Finding the number of layers at which HfS2 (CdI2 type) has the required minimum direct gap

For HfS2 (CdI2 type), the number of layers that gives a minimum direct gap of 2.678 eV, within 0.010 eV, is sought here with LAK in VASP. Structures used here come from an earlier relaxation with PBE+D3(BJ). The accessible settings are limited to 1, 2, 3 and 5 layers, and no intermediate values can be run.

The first run, at 3 layers, gives 2.504 eV.

To find the direction, a second run is made at 1 layer, because the first value is too low. The result is 2.679 eV. This is within the tolerance of the target, and the search ends.